At which biaxial strain in the (001) plane does the mean nearest-neighbour distance of W3MoO12 (Pmm2) reach 1.831 Å, within 0.001 Å? Calculations with PBE in VASP 6.6.1 answer this question. For this search, the permitted settings are 0, +0.75, +1.5 and +2.25 % and no others.

Starting at +0.75 %, the calculation yields 1.839 Å.

Because stretching a crystal usually moves its atoms apart, a value that is too high calls for a move toward 0 %. The run there gives 1.831 Å. With 1.831 Å at 0 %, the target of 1.831 Å is met after two runs.